### The strain along [001] under uniaxial stress required for a prescribed density in YScAlInN4 (Cm)

At which strain along [001] under uniaxial stress does YScAlInN4 (Cm) attain a density of 5.728 g/cm³ within 0.008 g/cm³? I address this question with PET-MAD-S 1.6 in UPET 0.3.1. The settings available to me were -2.4, -1.2, 0, +1.2 and +2.4 %, and I have no results in between.

A first calculation at -2.4 % results in 5.807 g/cm³. At this point my result was too high. It is known that stretching a crystal usually lowers its density, so the next setting I chose was -1.2 %, and it yielded 5.764 g/cm³. From a linear estimate based on the last two runs, I expect the target near -0.2 %. I run the closest available setting, 0 %, and obtain 5.725 g/cm³. The result agrees with 5.728 g/cm³ within the tolerance, which concluded the search. In total I made three runs.